The aim is to find the biaxial strain in the (0001) plane at which the effective electron mass of MoSeS (P-6m2) reaches 0.734 mₑ, within 0.006 mₑ, using LDA calculations in CP2K 2026.2. These results rest on structures relaxed earlier with PBE+D3(BJ). At present, the calculations can be carried out at -0.75, 0, +0.75 and +1.5 % only.

The search begins at 0 %, which gives 0.649 mₑ. The result lies below the target. To find out which way to move, a second run is made at −0.75 %, giving 0.613 mₑ. The linear estimate through the last two points is about +1.77 %. At +1.5 %, the nearest setting available, the result is 0.736 mₑ. With this result inside the tolerance, no further runs are needed.